### Finding the pressure that gives MnAl2CoPt4 (R-3m) a desired lattice parameter c

At which pressure does the lattice parameter c of MnAl2CoPt4 (R-3m) come to 20.950 Å, within a tolerance of 0.030 Å? To answer this, a series of PET-OMat-S calculations was run in UPET. Calculations are available only at 0, 5, 10 and 15 GPa, so the answer can be given only in terms of these settings.

At 0 GPa, the initial run produces 21.304 Å. The present value is too high. Given that pressure usually shortens the lattice parameters, the appropriate step is towards 5 GPa, and the run at that setting returned 21.104 Å. A linear estimate from the two latest runs gives about 8.9 GPa for the target, and the nearest available setting, 10 GPa, produces 20.934 Å. This lies within the tolerance of the target, and the search therefore ends here.